Which biaxial strain in the (001) plane gives BiAsO4 (I4_1/a) a band gap of 2.871 eV, within 0.010 eV? We find out by calculation with PBE in Quantum ESPRESSO. Only the settings -2, -1, 0, +1 and +2 % are open to us.

The search starts at 0 %, which gives 2.781 eV. Too low so far. We cannot yet tell which way to move. The second run, at +1 %, yields 2.722 eV.

The last step went the wrong way. So the next run is at -2 %, on the other side. It gives 2.890 eV. Between -2 % and 0 % the value crosses the target. So we choose -1 % next, which gives 2.839 eV. Consider the neighbours -2 % and -1 %. One result lies below 2.871 eV, the other above. Both lie outside the tolerance. The closer of the two is -2 %, at 2.890 eV. Drawing a straight line between them gives about -1.6 % for the target.